Which of 10 crystals that contain lead has a band gap of 0.636 eV, within 0.070 eV? The band gap was calculated with AM05 in SIESTA, one candidate at a time.

The formation energy of each candidate is known from earlier calculations and listed below.

| candidate | formation energy (eV/atom) |
|---|---|
| CaTi2PbO6 (P4/mmm) | -2.78 |
| K8TiPbO8 (P1) | -1.80 |
| HfCuPbO4 (I4mm) | -1.85 |
| Si2Ge3Pb (I-4m2) | 0.17 |
| Pb4IBr7 (Cm) | -0.98 |
| Ge5SnPb4 (I-4) | 0.21 |
| BaTi2PbO6 (P4/mmm) | -2.80 |
| NbPbS2 (P6_3/mmc) | -0.97 |
| PbBi3 (Cm) | 0.08 |
| Ga2PbTe4 (Cccm) | -0.32 |

The choice is guided by earlier results for crystals that contain lead. In these, crystals with a higher formation energy mostly have a smaller band gap.

1. A first calculation for Ge5SnPb4 yields a band gap of 0.000 eV.
2. The result lies below the target. We therefore moved to a lower formation energy and tried Ga2PbTe4 (-0.32 eV/atom), which gives 0.626 eV.

This crystal is the one we were looking for, so the search stops here.